# Biaxial strain in the (001) plane required for a given strain normal to the plane in Li2PbAsN (P4/mmm)

Calculations (PBE, VASP 6.6.1) are used to find at which biaxial strain in the (001) plane the strain normal to the plane of Li2PbAsN (P4/mmm) equals -0.25 %, to within 0.05 %. Runs are possible only at the following settings: -1, -0.5, +0.5 and +1 %.

Starting at +1 %, a value of -0.47 % is found. The value so far is too low. Since a crystal that is stretched in a plane usually gets thinner across it, the next setting was taken on the side this indicates: +0.5 %, which gave -0.24 %. This meets the target of -0.25 % within the tolerance. No further runs were made.